**A wanted formation energy and where to find it among crystals that contain niobium**

Our task is to find, among 12 crystals that contain niobium, a crystal with a formation energy of -2.160 eV/atom, within 0.080 eV/atom. Each candidate is calculated in turn with PBE, using VASP. The mean atomic mass of each candidate is known beforehand and is listed below.

| candidate | mean atomic mass (u) |
|---|---|
| KNb2AlO6 (P4/mmm) | 34.8 |
| ZrNb2Ru2N5 (Imm2) | 54.9 |
| TiNb3O8 (Cmmm) | 37.9 |
| NbGeAsO6 (P312) | 37.4 |
| NbW2Si6 (Fmmm) | 69.9 |
| NbMo3 (Cmmm) | 95.2 |
| Hf2Nb3C2N3 (Imm2) | 70.2 |
| Nb5C6 (P6_3/mcm) | 48.8 |
| Nb6BiSb (Pm-3) | 111.0 |
| HfNbSi2 (Pmmn) | 81.9 |
| Ti2NbVSe8 (Pmmm) | 72.6 |
| TaNbAsP (Cm) | 94.9 |

Earlier results for crystals that contain niobium show that those with a higher mean atomic mass mostly have a higher formation energy, and this guides our choice among the candidates.

The search opens with TaNbAsP, whose calculated formation energy is -0.795 eV/atom.

Since the result is too high, ZrNb2Ru2N5 comes next. Its mean atomic mass of 54.9 u is lower. The calculation gives -0.528 eV/atom.

Contrary to the rule of thumb, ZrNb2Ru2N5 took us further from the target, which shows that the mean atomic mass does not decide everything. The search goes on. Since the result is too high, KNb2AlO6 comes next. Its mean atomic mass of 34.8 u is lower. The calculation gives -2.206 eV/atom.

Since this is within the tolerance of the target, this crystal is the one we were looking for.